The goal is to find the strain along [0001] under uniaxial stress that brings the density of Li3Bi (P6_3/mmc) to 4.507 g/cm³, with a tolerance of 0.007 g/cm³. Each run is a PET-OMat-S calculation in UPET 0.3.1. Keep in mind that runs exist for -2.4, -1.6, -0.8 and 0 % only.

The first run, at 0 %, gives 4.494 g/cm³.

The current value is too low. We know that stretching a crystal usually lowers its density. That points to -0.8 % as the next setting, and it gives 4.529 g/cm³.

The target of 4.507 g/cm³ sits between the results for -0.8 % and 0 %, but no setting lies between these two, and neither result is within the tolerance. The closest is 0 %, with 4.494 g/cm³. A straight line through both results hits the target at about -0.30 %.